**Finding the shear strain between [100] and [010] that gives HfTiSn2S8 (C2/m) the band gap I want**

To find the shear strain between [100] and [010] at which HfTiSn2S8 (C2/m) has a band gap of 0.44 eV (within 0.01 eV), I ran a series of r2SCAN calculations with VASP. Runs are only possible at 0, +1.5, +3 and +4.5 %, so the answer has to come from one of those settings.

The search begins at +1.5 %, which gives 0.51 eV. That is too high, and since a single run does not show which way to go, a second run was made at 0 %, giving 0.52 eV. Since the value moved away from the target, +4.5 % on the opposite side comes next and gives 0.44 eV. That is within the tolerance of the target, so the search stops here.